For HfO2 (P4_2/nmc), the question is which pressure gives a bulk modulus of 217.65 GPa, within 2.00 GPa. Calculations with PBEsol, run in Quantum ESPRESSO, are used to answer it. The runs were limited to 0, 2.5, 5 and 7.5 GPa, and any answer has to be chosen from among these settings.

The search starts at 0 GPa, and the value there is 204.15 GPa. Run one used an extreme setting and fell short of the target. With only one direction left to try, 2.5 GPa came next and gave 217.48 GPa. This is close enough to 217.65 GPa to stop, after two runs in total.